We screen 12 crystals of space group P3m1 that contain phosphorus for a maximum zone-centre phonon frequency without LO shift of 419.7 cm⁻¹, within 20.0 cm⁻¹, calculating one candidate after another with PET-OMat-S in UPET.

Earlier calculations give the bulk modulus of each candidate, listed below.

| candidate | bulk modulus (GPa) |
|---|---|
| GaIn2P3 | 62 |
| GaB2PN2 | 181 |
| In6AsP5 | 55 |
| In6Sb3As2P | 42 |
| B3AsPN | 165 |
| Ga5BP6 | 83 |
| Al6As5P | 70 |
| Al5InP6 | 77 |
| In6PN5 | 102 |
| Ga2InAsP2 | 64 |
| Al6PN5 | 153 |
| Ga6PN5 | 135 |

For crystals of space group P3m1 that contain phosphorus, earlier results show bulk moduli and maximum zone-centre phonon frequencies without LO shift rising together in most cases, and the choice of candidates follows this.

The search begins with GaB2PN2, at 1079.0 cm⁻¹. This is too high, so a crystal with a lower bulk modulus is next: GaIn2P3, at 62 GPa. It gives 344.8 cm⁻¹. A straight line through the last two points meets the target at a bulk modulus of about 74 GPa, so Al5InP6 (77 GPa) is next. It gives 462.4 cm⁻¹. By a straight line through the two latest results, the target lies near a bulk modulus of 72 GPa. Al6As5P, at 70 GPa, is nearest and gives 430.8 cm⁻¹. This crystal satisfies the target within tolerance and is the one sought.